Our task is to find the biaxial strain in the (001) plane that brings the band gap of Ga2AsP (P-4m2) to 0.954 eV, within 0.020 eV. Each trial is a calculation with PBEsol, run in ABINIT. Runs can only be made at 0, +0.75, +1.5 and +2.25 %.

Our first run is at 0 %. It yields 1.024 eV.

The first setting tried was the outermost one available. The value it produced was too high. Only one direction is left open. The next run uses +1.5 % and returns 0.827 eV.

From the last two points, a straight line predicts the target at roughly +0.53 %. At +0.75 %, the nearest available setting, we get 0.941 eV.

The result lies within the tolerance, so no further runs are needed.